The question is at which thickness of a film with (11-20) faces the electron affinity of ScTlS2 (P6_3/mmc) reaches 2.85 eV, within 0.02 eV. I answered it with calculations using r2SCAN in VASP. Before these runs, all structures were relaxed with PBE. Settings other than 3.8, 5.7, 7.6 and 9.5 Å could not be run, so only those values are covered.

At 9.5 Å, the first calculation comes out at 2.68 eV.

With the first run at the end of the range already too low, the search could only move one way. Running 5.7 Å gave 2.86 eV.

That matches 2.85 eV within tolerance, so the search is done.